### Search over share of C replaced by Si for a wanted shear modulus of C (diamond)

The shear modulus of C (diamond) is to reach 420.5 GPa within 40.0 GPa. The share of C replaced by Si needed is found by calculations with PBEsol in GPAW. The available settings are limited to 0, 12.5, 50, 87.5 and 100 %.

At 0 % the value is 529.6 GPa. The first run used the extreme setting, and its value was too high, so only settings on one side remain. Next is 12.5 %, giving 341.4 GPa. No setting meets the target of 420.5 GPa. The neighbouring settings 0 % and 12.5 % bracket it, but neither is within tolerance. Closest is 12.5 % with 341.4 GPa. A linear interpolation reaches the target at about 7 %.